Calculations with PBE in VASP serve to determine the pressure at which Rb4PdPtF12 (R-3m) reaches a mean nearest-neighbour distance of 2.2117 Å, within 0.0030 Å. The accessible settings are limited to 0, 1.5, 3 and 6 GPa, and no intermediate values can be run.

At 3 GPa, the first run gives 2.1782 Å.

It is known that pressure usually brings the atoms closer together. With the current value too low, the search moves to 0 GPa, and the run returns 2.2135 Å.

Here the result falls within the tolerance, which concludes the search.

For exactly 2.2117 Å, interpolation between runs gives about 0.15 GPa.